The goal is a longitudinal speed of sound of 5.6 km/s for AlNi3 (Cu3Au type), within 0.1 km/s. We vary the share of Ni replaced by Pt and calculate with PET-OMat-S in UPET. Calculations are available only at 0, 16.7, 50, 83.3 and 100 %.

Run one uses 100 % and gives 4.4 km/s. The search began at an end of the available settings. That result falls short of the target. The next candidate is 50 %, on the only side left. It yields 4.9 km/s. The direction is right. The step was not large enough, so we continue to 16.7 %. It gives 5.7 km/s. It matches the target of 5.6 km/s within the tolerance. No further runs are needed. Interpolated, the setting for exactly 5.6 km/s is about 20.9 %.